## On the strain along [1-100] under uniaxial stress required for a given minimum direct gap of ScAlInN3 (P3m1)

The aim was a minimum direct gap of 2.08 eV for ScAlInN3 (P3m1), to within 0.02 eV, by adjusting the strain along [1-100] under uniaxial stress. The calculations used PBE in GPAW. The crystal structures had been relaxed with LDA before these calculations. Calculations can only be run at the following settings: -4.5, -3, -1.5 and 0 %.

At −1.5 %, the calculation gives 2.19 eV. That is too high, and a single run does not show which way to go, so the next run was at −3 %. It gave 2.08 eV. This meets the target within the tolerance. The search is complete after two runs.